Which of 10 crystals of space group C2 has a volume per atom of 25.14 Å³ within 0.60 Å³ is determined by PET-OMat-S calculations in UPET, one candidate at a time. The mean atomic mass of each candidate is already known:

| candidate | mean atomic mass (u) |
|---|---|
| AgAu2Pt3 | 181.17 |
| Al2In5N7 | 51.87 |
| HfTiSi2Ge2 | 71.30 |
| Hf3Si3N8 | 52.27 |
| Cd2Ge2Bi3P | 128.50 |
| Co6AsP | 57.44 |
| YSc2Ga3N6 | 39.34 |
| Li2HfWO6 | 47.22 |
| Cu2NCl | 44.14 |
| ZnSiSbAs | 72.54 |

The choice is guided by earlier results for crystals of space group C2: where the mean atomic mass is higher, the volume per atom is mostly larger as well.

Li2HfWO6 comes first and gives 12.64 Å³. Since the value falls short of the target, Cd2Ge2Bi3P follows, with a higher mean atomic mass (128.50 u) and a result of 32.50 Å³. Since the value exceeds the target, HfTiSi2Ge2 follows, with a lower mean atomic mass (71.30 u) and a result of 16.19 Å³. This is too low, so a crystal with a higher mean atomic mass is next: ZnSiSbAs, at 72.54 u. It gives 25.15 Å³. This crystal satisfies the target within tolerance and is the one sought.